For CoNi2Si6 (P-3m1), the biaxial strain in the (0001) plane was sought at which the mean nearest-neighbour distance equals 2.2849 Å to within 0.0020 Å, using VASP with PBE. Only the settings -4.5, -3, -1.5 and 0 % can be used for the runs.

At 0 %, the first calculation yielded 2.3139 Å. It is known that stretching a crystal usually moves its atoms apart. Because the current value is too high, −1.5 % was chosen next, and it yielded 2.3006 Å. Joining the last two results by a straight line puts the target at roughly −3.3 %. At −3 %, the nearest available setting, the result was 2.2845 Å. This is within the tolerance of the target, and the search was ended after three runs.

A complete list of the runs, in the order in which they were performed, is given in the table below.

| strain (%) | mean nearest-neighbour distance (Å) |
|---|---|
| 0 | 2.3139 |
| −1.5 | 2.3006 |
| −3 | 2.2845 |